We search among 12 crystals that contain oxygen for a crystal with an effective hole mass of 1.066 mₑ, within 0.100 mₑ. We calculate the effective hole mass for one candidate at a time with PBE+D3(BJ) in SIESTA 5.4.2. The geometries stem from an earlier relaxation at the PBEsol level.

The table below gives the minimum direct gap of every candidate from earlier calculations.

```
candidate             minimum direct gap (eV)
ZnCdSn2O6 (R3)                           1.44
Mg2Hg2OF6 (Pmmn)                         2.15
MgZn3O4 (P3m1)                           1.39
SiGe3O8 (C2/m)                           2.05
Mg2Zn2OF6 (Pmmn)                         4.06
CuAgO (Cmcm)                             1.00
MgZn2CdO4 (P3m1)                         0.51
Mg2SiGeO6 (Cc)                           3.75
InGaZnO4 (R3m)                           1.35
Al3InO6 (R3)                             3.81
Na2GeO2 (P2_12_12_1)                     2.80
Al4SnO8 (C2/m)                           3.55
```

For crystals that contain oxygen, a larger minimum direct gap mostly goes with a larger effective hole mass in earlier results. We use this trend to choose the next candidate.

CuAgO comes first, with a calculated effective hole mass of 0.904 mₑ. The result lies below the target, which points to InGaZnO4 with its larger minimum direct gap of 1.35 eV. It yields 1.096 mₑ. The crystal thus meets the target of 1.066 mₑ, and no further candidate is needed.